### Tuning the volume per atom of Si (diamond) by share of Si replaced by Sn

At what share of Si replaced by Sn is the volume per atom of Si (diamond) equal to 35.245 Å³, within 0.700 Å³? PBEsol calculations in the unnamed plane-wave code give the answer. The available settings are 0, 37.5, 62.5, 75 and 100 %, and no others can be run.

The search starts at 0 %, with a result of 20.053 Å³. Starting at the extreme setting left a value that is too low. Every remaining setting lies on one side. The next run uses 62.5 % and gives 28.797 Å³. Right direction, too short a step. The next run goes on to 75 % and gives 30.733 Å³. The step helped but not enough. Going further, to 100 %, gives 34.966 Å³. The result lies within the tolerance, so no further run is needed.